The aim was to find the share of K replaced by Na that brings the lattice parameter a of K3SbO4 (P2/c) to 6.529 Å, within a tolerance of 0.040 Å, on the basis of PBEsol calculations carried out in VASP 6.6.1. Runs can be carried out only at 0, 50, 83.3 and 100 %, with no intermediate settings.

A first calculation at 100 % gives a value of 5.809 Å. With the first run placed at one end of the range of settings and its result too low, all remaining candidates lie on a single side. Among them, 83.3 % comes next, and it gives 6.007 Å. The linear estimate based on the last two runs is about 39 %, and the closest setting that can be used, 50 %, gives 6.181 Å. Moving in the same direction to 0 %, since the last step had not gone far enough, we find 6.531 Å. This agrees with the target of 6.529 Å within the tolerance, and the search therefore ends here.